At which pressure does the density of AgW (CsCl type) reach 15.084 g/cm³, to within 0.030 g/cm³? Calculations with MACE-MPA-0 in MACE answer this. No setting other than 0, 2, 4 and 8 GPa can be run.

The search begins at 0 GPa, which gives 14.480 g/cm³. The value so far is too low. Since pressure raises the density, the next setting is 2 GPa, on the side this points to. It gives 14.643 g/cm³. A straight line through the two latest points meets the target at roughly 7.4 GPa. Next is 8 GPa, the nearest available, giving 15.095 g/cm³. This lies close enough to the target of 15.084 g/cm³, and the search stops after three runs.